## Which of the films that contain selenium has the wanted minimum direct gap

Which of 13 films that contain selenium has a minimum direct gap of 2.167 eV, within 0.070 eV? The minimum direct gap is calculated for one candidate at a time, with PBE in VASP 6.6.1.

We start from earlier calculations. They give the following mean nearest-neighbour distance for the candidates.

| candidate | crystal structure | film | mean nearest-neighbour distance (Å) |
|---|---|---|---|
| Cd2HgSeS2(11-20) | P3m1 | 4.3 Å | 2.511 |
| TiSnSe4(110) | Imma | 10.6 Å | 2.539 |
| ZnCd2SeS2(11-20) | P3m1 | 6.2 Å | 2.441 |
| ZnCdTeSe(11-20) | R3m | 4.4 Å | 2.514 |
| Ge2Sn2Te3Se(010) | Cm | 10.8 Å | 2.765 |
| HgSe(110) | zinc blende | 6.7 Å | 2.657 |
| MgCdSeS(11-20) | P3m1 | 8.4 Å | 2.490 |
| MgZnSe2(10-10) | P6_3mc | 3.6 Å | 2.427 |
| Zn5Se4S(11-20) | R3m | 4.0 Å | 2.362 |
| SnPb2SeS2(010) | Cm | 8.5 Å | 2.735 |
| Mg2SeS(11-20) | P3m1 | 10.4 Å | 2.453 |
| ZrSeS(110) | Imma | 10.7 Å | 2.528 |
| Zn2SeS(010) | Pmc2_1 | 6.8 Å | 2.368 |

For films that contain selenium, earlier results help. When the mean nearest-neighbour distance is larger, the minimum direct gap is mostly smaller. The choice follows this trend.

First up: HgSe(110), with a minimum direct gap of 0.657 eV.

This falls short. A smaller mean nearest-neighbour distance should help, so MgZnSe2(10-10) is tried. Its mean nearest-neighbour distance is 2.427 Å, its result 2.444 eV.

The linear estimate is a mean nearest-neighbour distance of about 2.463 Å. Nearest among the rest is Mg2SeS(11-20), with 2.453 Å. Its result is 3.020 eV.

This goes against the rule of thumb. Mg2SeS(11-20) moved the result away from the target. Other factors matter besides mean nearest-neighbour distance. The search continues. Since the value is too high, the next candidate is ZrSeS(110), with a larger mean nearest-neighbour distance of 2.528 Å. Its result is 0.631 eV.

A straight line through the last two results puts the target at a mean nearest-neighbour distance of about 2.480 Å. Of those left, MgCdSeS(11-20) comes nearest, at 2.490 Å. It gives 2.130 eV.

The result matches 2.167 eV within the tolerance. The search among the crystals stops here.